Films that contain phosphorus screened for a target electron affinity

Here the question is which of 11 films that contain phosphorus reaches an electron affinity of 5.092 eV within 0.080 eV, answered by calculating one candidate at a time with LDA in GPAW. Before these calculations, the structures had been relaxed with r2SCAN. The band gap of each candidate, known from earlier calculations, is listed in the following table.

| candidate | crystal structure | film | band gap (eV) |
|---|---|---|---|
| Al3As2P(110) | – | 12 Å, P at the surface | 1.0 |
| Al2GaAs2P(010) | Imm2 | 17.8 Å | 1.0 |
| Ga3Sb2P(100) | Imm2 | 8.3 Å | 0.8 |
| Al2PN(11-20) | R3m | 8.7 Å | 0.7 |
| Ga5As4P(100) | Imm2 | 6.0 Å | 0.3 |
| AlGa2InP4(010) | Cm | 9.8 Å | 1.5 |
| AlGaAsP(11-20) | P3m1 | 9.8 Å | 1.4 |
| Ca2PI(11-20) | R-3m | 12.9 Å | 1.4 |
| Ba2TlPCl2(11-20) | P-6m2 | 8.9 Å | 0.4 |
| BP(10-10) | wurtzite | 16.5 Å | 0.4 |
| AlGeP(11-20) | P3m1 | 9.8 Å | 0.4 |

The choice of candidates was guided by earlier results for films that contain phosphorus, in which those with a larger band gap mostly show a smaller electron affinity.

For Al2GaAs2P(010), the first candidate, the result is 4.473 eV. Since the value is below the target, the next choice is Al2PN(11-20), whose band gap is smaller at 0.7 eV. The result is 4.437 eV. The result for Al2PN(11-20) moved away from the target, contrary to the rule of thumb, so the band gap is evidently not all that counts. Since the value falls short, a candidate with a smaller band gap comes next. That is Ga5As4P(100) (0.3 eV), which gives 5.046 eV. This crystal is therefore the one sought, and the search ends here.